### Finding the share of N replaced by P that gives BN (wurtzite) a chosen mean nearest-neighbour distance

Using MACE-MPA-0 in MACE, we look for the share of N replaced by P that gives BN (wurtzite) a mean nearest-neighbour distance of 1.720 Å, within 0.020 Å. Calculations are available only at the following settings: 0, 25, 50 and 100 %.

Starting at 25 %, we find 1.634 Å.

The value is too low. Since one run alone does not show which way to go, we make a second at 50 %, which gives 1.713 Å. The target of 1.720 Å is thus met within the tolerance, and the search ends.